Target volume per atom for Ag5PS4Cl2 (Amm2): a search over strain along [001] under uniaxial stress

Question: what strain along [001] under uniaxial stress gives Ag5PS4Cl2 (Amm2) a volume per atom of 21.604 Å³, within 0.009 Å³? The runs below use r2SCAN as implemented in the unnamed plane-wave code. I can run calculations only at the following settings: 0, +1, +2 and +3 %.

Run one, at +3 %: 21.720 Å³. The value so far is too high. Since stretching a crystal usually gives it more volume, I moved to +2 %, which gives 21.668 Å³. A linear estimate from the two latest runs gives about +0.8 %. The closest setting I can use is +1 %. It gives 21.607 Å³. The value is close enough to 21.604 Å³, so I end the search after three runs.